## Selecting from crystals of space group R3m by elastic constant C12

Which of 11 crystals of space group R3m has an elastic constant C12 of 35.8 GPa, within 3.0 GPa? We calculate the elastic constant C12 for one candidate at a time, with PET-OMat-S+D3(BJ) in UPET. Earlier calculations give the formation energy of each candidate. The table lists them.

| candidate | formation energy (eV/atom) |
|---|---|
| HgZnTe2 | -0.2146 |
| AlGa4P5 | -0.4406 |
| Zn3Cd2SeS4 | -0.7291 |
| MoSeS | -0.8446 |
| In4AsP2N | -0.0162 |
| Ti2InNi2P | -0.5370 |
| Zn2BeS3 | -0.9194 |
| In4As3P | -0.1655 |
| Cd3HgTe3S | -0.3349 |
| Y2ScInN4 | -1.4434 |
| Zn2HgS3 | -0.6136 |

The choice follows a trend from earlier results for crystals of space group R3m: a higher formation energy mostly comes with a lower elastic constant C12.

We start with HgZnTe2. The result is 30.9 GPa. The value falls short. We choose Cd3HgTe3S, whose formation energy of -0.3349 eV/atom is lower. The calculation yields 32.8 GPa. This crystal meets the target. No further calculation is needed.